Which of 14 crystals that contain indium has a band gap of 0.97 eV, within 0.09 eV? The band gap is calculated with HSE06 in VASP for one candidate at a time. The crystal structures used in these calculations had previously been relaxed with r2SCAN. The mean atomic mass of each candidate is already known and is listed below.

```
candidate   structure  mean atomic mass (u)
ZnInBiTe          R3m                 129.2
YAlIn2N4         Pmm2                  50.2
InBPN          Pmc2_1                  42.7
Y2ScAlInN5       Imm2                  43.5
AlGaInP3         P3m1                  50.7
GaInAsP            Cm                  72.6
GaInCdSe4        P222                  87.5
AlInAsP           R3m                  61.9
ScInB2S6          R-3                  37.4
Al3InN4            Cm                  31.5
Ga3In4BSb8       P3m1                 103.3
AlGaIn2Sb4         Cm                 101.7
In4AgAu3O8       Imm2                  80.4
GaInBP3          Imm2                  48.0
```

For crystals that contain indium, earlier results indicate that the mean atomic mass and the band gap mostly move in opposite directions: a higher mean atomic mass tends to accompany a smaller value of band gap. The choice of candidates follows this.

For Ga3In4BSb8, the first candidate, the calculation gives 0.00 eV. The result lies below the target. The search therefore moves to In4AgAu3O8, whose mean atomic mass is lower at 80.4 u, and obtains 1.03 eV. With this result the search for a crystal matching 0.97 eV is complete.